# Tuning the basal-plane product of resistivity and mean free path of Ti (hcp) by biaxial strain in the (0001) plane

For Ti (hcp), the question was at which biaxial strain in the (0001) plane its basal-plane product of resistivity and mean free path would equal 11.8 ×10⁻¹⁶ Ω m², to within 0.1 ×10⁻¹⁶ Ω m². Runs with r2SCAN in the unnamed plane-wave code were made to answer it. The calculations were restricted to the settings -1.5, 0, +1.5 and +3 %, and no other values were accessible.

Starting at 0 %, the first result was 13.0 ×10⁻¹⁶ Ω m².
The value lay above the target, but one run did not indicate the direction of change. A second run at +3 % gave 11.8 ×10⁻¹⁶ Ω m².
The search was complete after two runs, with 11.8 ×10⁻¹⁶ Ω m² at +3 % meeting the target of 11.8 ×10⁻¹⁶ Ω m².